Finding the thickness of a film with (010) faces that gives CdGeN2 (Pna2_1) a chosen mean nearest-neighbour distance

At which thickness of a film with (010) faces does the mean nearest-neighbour distance of CdGeN2 (Pna2_1) reach 1.902 Å, within 0.003 Å? This section answers the question with PBEsol calculations in the unnamed plane-wave code. The runs can only be made at the following settings: 3.4, 6.9, 10.3 and 13.7 Å.

The first run, at 13.7 Å, gives 1.929 Å. The first run used a setting at one end of the range, and its value came out too high. Only settings on one side remain, so the next run uses 10.3 Å. It gives 1.921 Å.

Since the last step fell short of the target, we go on to 6.9 Å. The result is 1.904 Å. Since this is close enough to 1.902 Å, the search is complete.

The following table shows each of the runs described above, in chronological order.

<table>
<tr><th>thickness (Å)</th><th>mean nearest-neighbour distance (Å)</th></tr>
<tr><td>13.7</td><td>1.929</td></tr>
<tr><td>10.3</td><td>1.921</td></tr>
<tr><td>6.9</td><td>1.904</td></tr>
</table>